Among 14 films that contain tellurium, we look for an electron affinity of 3.913 eV, within 0.040 eV. Calculations with r2SCAN in GPAW test the candidates one after another.

Each candidate has a known band gap. These values come from earlier calculations and are listed below.

| candidate | crystal structure | film | band gap (eV) |
|---|---|---|---|
| Mg5Te3Se2(100) | C2/m | 4.6 Å | 2.07 |
| MgHg2Te3(100) | I-4m2 | 9.2 Å | 1.37 |
| Hg2TeS(11-20) | R3m | 8.8 Å | 1.03 |
| Cd2TeS(11-20) | R3m | 4.4 Å | 2.44 |
| Pb4TeSe2S(001) | C2/m | 14.2 Å | 1.37 |
| GeSnTeSe(11-20) | R3m | 4.2 Å | 1.09 |
| MgZn2Te3(11-20) | P3m1 | 4.4 Å | 3.03 |
| CdHgTeS(11-20) | P3m1 | 8.7 Å | 1.40 |
| Sc2GeTe4(100) | I-4m2 | 5.9 Å | 0.93 |
| ZnCd2Te2Se(010) | Imm2 | 8.8 Å | 1.55 |
| MgHgTeSe(11-20) | R3m | 6.7 Å | 1.82 |
| SnPbTeS(100) | Pmmn | 4.4 Å | 1.01 |
| Ge2BiSbTe5(010) | Cm | 9.1 Å | 0.20 |
| GeSnTe2(010) | Cm | 6.4 Å | 0.66 |

For films that contain tellurium, earlier results help. When the band gap is larger, the electron affinity is mostly smaller. The choice follows this trend.

The search begins with Cd2TeS(11-20). It gives 3.467 eV.

That is too low. So a crystal with a smaller band gap comes next: MgHgTeSe(11-20), whose band gap is 1.82 eV. It gives 3.743 eV.

By a straight line through the last two points, the target needs a band gap near 1.44 eV. CdHgTeS(11-20) is closest, at 1.40 eV, and gives 4.356 eV.

The linear estimate is a band gap of about 1.70 eV. Nearest among the rest is ZnCd2Te2Se(010), with 1.55 eV. Its result is 3.931 eV.

Close enough. This is the crystal with a result near 3.913 eV, and no more candidates are needed.